This search covers 14 crystals that contain aluminium. The goal is an estimated Vickers hardness of 3.71 GPa within 0.30 GPa, and we calculate candidates one at a time using PET-OMat-S in UPET 0.3.1. Below is the bulk modulus of each candidate, as found in earlier calculations.

| candidate | structure | bulk modulus (GPa) |
|---|---|---|
| AlGa5N6 | Cm | 171.6 |
| Al5Ga3In2Sb10 | Pm | 43.2 |
| Al4GaAs5 | Imm2 | 65.2 |
| Al3GaIn4N8 | Cm | 144.8 |
| GaAlSb2 | P2/m | 43.0 |
| AlInP2 | P-4m2 | 71.1 |
| AlInAs2 | P-4m2 | 57.0 |
| AlGa5As4P2 | P1 | 65.1 |
| AlGa2As3 | R3 | 61.6 |
| AlGaAsP | I2_12_12_1 | 70.4 |
| AlGa2In2P5 | R3m | 68.4 |
| AlGa2AsP2 | P3m1 | 71.7 |
| AlAs | wurtzite | 67.0 |
| Al2In3P5 | I-4m2 | 67.7 |

Past results for crystals that contain aluminium point the way: a higher bulk modulus has mostly come with a higher estimated Vickers hardness, and the choice follows from that.

The search begins with AlInAs2. Its estimated Vickers hardness is 4.72 GPa. The result is too high, so the next bulk modulus should be lower. Al5Ga3In2Sb10 has 43.2 GPa. It gives 3.76 GPa. So this is the one, and no further candidates need checking.